## Hf5SiN8 (I-4): search over pressure for a target band gap

Goal: a band gap of 2.568 eV (within 0.007 eV) for Hf5SiN8 (I-4), to be reached by adjusting the pressure. All runs used HSE06@PBE in GPAW 26.7.0. The calculations started from structures already relaxed with PBE. The runs were limited to 0, 2, 4 and 8 GPa. No other settings were possible.

Run 1 was made at 0 GPa and gave 2.714 eV. The first run had used a setting at one end of the range, and its result was too high. Only settings on one side were left, so 2 GPa came next. It gave 2.688 eV. The last step went the right way but not far enough, so the next run was at 4 GPa, further on. It gave 2.671 eV. Still short of the target after a step in the right direction, so the setting was moved on to 8 GPa. Result: 2.572 eV. That met the target within the tolerance. The search was closed after four runs.

The runs were as follows, in the order they were done.

| pressure (GPa) | band gap (eV) |
|---|---|
| 0 | 2.714 |
| 2 | 2.688 |
| 4 | 2.671 |
| 8 | 2.572 |